**Which of the crystals that contain scandium has the wanted band gap**

Among 10 crystals that contain scandium, I looked for one with a band gap of 0.564 eV, within 0.100 eV. I calculated the band gap with LDA in ABINIT 10.8.3, one candidate at a time. All structures come from an earlier relaxation with PBEsol, and I used them as they were.

The table below gives the known mean atomic mass of every candidate.

| candidate | structure | mean atomic mass (u) |
|---|---|---|
| Y3ScAg4 | Im-3m | 92.89 |
| ScAlO3 | R3c | 23.99 |
| ScN | P6_3/mmc | 29.48 |
| ScInSi2O7 | C2 | 29.81 |
| YSc3Ag4 | Im-3m | 81.91 |
| Sc3AuRh2 | P-3m1 | 89.61 |
| Sc8AlInN10 | P4/m | 32.08 |
| ScAl2InN4 | Pm | 33.72 |
| ScBiTeO2 | I4mm | 82.71 |
| Sc3Au2Rh | P-3m1 | 105.29 |

In my earlier results for crystals that contain scandium, those with a higher mean atomic mass mostly have a smaller band gap. I used this to guide the choice, but only within crystals that contain scandium. I started with ScAlO3, whose band gap came out as 4.677 eV. Since the result was too high, the next candidate needed a higher mean atomic mass. I chose Sc3Au2Rh, with 105.29 u, and got 0.000 eV. Following a straight line through the last two results leads to a mean atomic mass of about 95.49 u. I ran Y3ScAg4, the nearest remaining candidate at 92.89 u, and obtained 0.000 eV. To bring the value up, I turned to a crystal with a lower mean atomic mass. That was YSc3Ag4, at 81.91 u, which gave 0.000 eV. Too low. I picked Sc8AlInN10 next, with a lower mean atomic mass of 32.08 u, and obtained 0.536 eV. Since this result is within the tolerance, I stopped here. This is the crystal the search was for.